Search among crystals that contain zinc for a crystal with a prescribed minimum direct gap

The search concerned 11 crystals that contain zinc. A minimum direct gap of 4.344 eV, with a tolerance of 0.200 eV, was to be found, and the candidates were calculated one at a time at the G0W0@PBE level with VASP 6.6.1. Prior to these calculations, the structures were relaxed with r2SCAN.

The mean atomic mass was available for every candidate in advance and is tabulated below.

\begin{tabular}{lr}
\hline
candidate & mean atomic mass (u) \\
\hline
ZnGe2SnO7 (C2) & 40.12 \\
CsZnF3 (cubic perovskite) & 51.06 \\
KZnF3 (cubic perovskite) & 32.29 \\
MgZn3O4 (Amm2) & 35.56 \\
ScZn2Se3F (P-6m2) & 61.66 \\
ZnCdSn2O6 (R3) & 51.12 \\
ZnCO3 (R-3c) & 25.08 \\
ZnSe (wurtzite) & 72.18 \\
TiZnO3 (R-3) & 32.25 \\
Mg2ZnO3 (P-3m1) & 27.00 \\
ZnCdC2O6 (R-3) & 29.78 \\
\hline
\end{tabular}

Among crystals that contain zinc, a higher mean atomic mass has mostly been found together with a smaller minimum direct gap in earlier results. The choice of the next candidate is guided by this.

1. The first candidate was ZnCdC2O6, for which a minimum direct gap of 6.345 eV was obtained.
2. The value exceeds the target. Accordingly, ZnGe2SnO7, whose mean atomic mass is higher at 40.12 u, was calculated next and yielded 4.282 eV.

This crystal is therefore the one that was sought, and the search is ended.